Finding the strain along [100] under uniaxial stress that gives PbBr2 (Pnma) a target volume per atom

The task is to find the strain along [100] under uniaxial stress at which PbBr2 (Pnma) has a volume per atom of 35.896 Å³, within 0.040 Å³. Calculations with r2SCAN+rVV10 in VASP provide the answer. Only the settings -2, -1, 0, +1 and +2 % are available for runs.

The first run, at +2 %, gives 36.113 Å³. The current value is too high. From physics we know that stretching a crystal usually gives it more volume, so 0 % is the sensible next choice. It yields 35.713 Å³.

A straight line through the last two runs reaches the target at about +0.9 %. The nearest available setting is +1 %, which gives 35.916 Å³. The value is within the tolerance, and the search ends after three runs.